Tuning the lattice parameter a of KI (rock salt) by share of I replaced by F

At what share of I replaced by F is the lattice parameter a of KI (rock salt) equal to 6.053 Å, within 0.080 Å? We answer with PBE+D3(BJ) runs in SIESTA. The search is restricted to 0, 25, 50, 75 and 100 %, since no other settings can be run.

The first run, at 50 %, gives 6.517 Å. Too high. A single run does not tell the direction, so we try 100 % as well and get 5.351 Å. A straight line through the last two runs reaches the target at about 70 %. The nearest available setting is 75 %, which gives 6.099 Å. Close enough to 6.053 Å, within the tolerance. Done.